Which of the crystals of space group I-42d had the minimum optical phonon frequency we wanted

Among 12 crystals of space group I-42d, we looked for a crystal whose minimum optical phonon frequency came to 343.4 cm⁻¹, to within 3.0 cm⁻¹, running PBEsol in the unnamed plane-wave code for one candidate at a time. Here is the mean nearest-neighbour distance for each candidate, as known from earlier calculations.

| candidate | mean nearest-neighbour distance (Å) |
|---|---|
| AlCuSe2 | 2.3953 |
| Ga2GeTe | 2.5093 |
| SnO2 | 1.9519 |
| AlAgSe2 | 2.4543 |
| MgHgSe2 | 2.5911 |
| Mg2SeS | 2.4818 |
| AlGaBi2 | 2.7429 |
| GeSe2 | 2.3754 |
| MgZnS2 | 2.3568 |
| CO2 | 1.3927 |
| GaAgO2 | 1.9740 |
| GaAgTe2 | 2.6625 |

For crystals of space group I-42d, earlier results suggested that when the mean nearest-neighbour distance was larger, the minimum optical phonon frequency was mostly lower. That steered the choice.

1. The first candidate was AlAgSe2, and its minimum optical phonon frequency came out as 25.0 cm⁻¹.
2. With the result below the target, we chose CO2, which had a smaller mean nearest-neighbour distance at 1.3927 Å, and got 344.6 cm⁻¹.

So this crystal was the one, and the search ended.